We search for the pressure that brings the longitudinal speed of sound of MgSiO3 (R-3) to 10.230 km/s within 0.040 km/s, using PET-OMAD-S in UPET. We can run calculations only at 0, 3, 6, 9 and 12 GPa.

The search begins at 0 GPa, which gives 9.815 km/s.

The search opens at the extreme end of the range, and the result there is too low. That leaves settings on one side only. We run 6 GPa next and obtain 10.208 km/s. The result lies within the tolerance, which ends the search after two runs.